# Finding the biaxial strain in its plane at which Ga4Se3S (single layer) reaches a target electron affinity

We look for the biaxial strain in its plane that brings the electron affinity of Ga4Se3S (single layer) to 3.76 eV (tolerance 0.02 eV), using PBEsol in CP2K. Runs are possible only at -1, -0.5, 0, +0.5 and +1 %.

A run at −0.5 % opens the search with 3.82 eV.

This exceeds the target, but one result cannot say which way to move. A second run at 0 % gives 3.90 eV.

A straight line through the last two results puts the target at roughly −0.88 %. At −1 %, the nearest setting available, the value is 3.75 eV.

This lies within the tolerance, so the search ends after three runs.